## Target maximum zone-centre phonon frequency without LO shift for HgSe (zinc blende): a search over biaxial strain in the (111) plane

Using the unnamed code with PBEsol+D3(BJ)-ATM, the search determines the biaxial strain in the (111) plane at which the maximum zone-centre phonon frequency without LO shift of HgSe (zinc blende) equals 127.4 cm⁻¹, within a tolerance of 0.6 cm⁻¹. Runs are possible only at the following settings: -2.4, -1.2, 0, +1.2 and +2.4 %.

Starting at −2.4 %, the workflow obtains 145.9 cm⁻¹. With the starting setting at the edge of what is available and its result above the target, the search can only proceed in one direction. It moves to 0 %, where the calculation returns 132.7 cm⁻¹. The linear estimate from the last two runs is about +1.0 %. Taking the nearest available setting, +1.2 %, the calculation gives 129.1 cm⁻¹. The value approached the target but did not reach it, so the next run is made further along, at +2.4 %, giving 126.3 cm⁻¹. Because the results for the neighbouring settings +1.2 % and +2.4 % bracket the target of 127.4 cm⁻¹ without either lying within the tolerance, no setting is selected. The nearer one is +2.4 %, which gives 126.3 cm⁻¹. A straight line through both results meets the target at approximately +1.9 %.